Sought: the biaxial strain in the (001) plane that gives Mn5C2 (C2/c) a mean nearest-neighbour distance of 1.9827 Å ± 0.0010 Å. Method: MACE-MPA-0. Program: MACE. Calculations are available only at -3, -1.5, 0, +1.5 and +3 %.

The search begins at 0 % with a result of 1.9746 Å.

It is known that stretching a crystal usually moves its atoms apart. As the value so far is too low, the search continued with +1.5 %. The result was 1.9822 Å. The deviation from the target 1.9827 Å is within the tolerance, so the search stops here.